Biaxial strain in the (001) plane as a handle on the volume per atom of Cs2AgBiCl6 (Fm-3m)

We look for the biaxial strain in the (001) plane that gives Cs2AgBiCl6 (Fm-3m) a volume per atom of 32.776 Å³, within 0.020 Å³, using SevenNet-0 calculations in SevenNet 0.13.0. For this exercise, the available settings are limited to -2.25, -1.5, -0.75 and 0 %.

The first run, at -1.5 %, gives 32.660 Å³.

So far the result is too low, and it is known that stretching a crystal usually gives it more volume. The search therefore continues with 0 % and obtains 32.904 Å³.

A straight line through the last two runs reaches the target at about -0.79 %. The nearest available setting is -0.75 %, which gives 32.782 Å³.

Since this is within the tolerance, no further runs are needed. In total the search took three runs.

In the table that follows, the runs described above are given in the same order as they were run.

```
strain (%),volume per atom (Å³)
-1.5,32.660
0,32.904
-0.75,32.782
```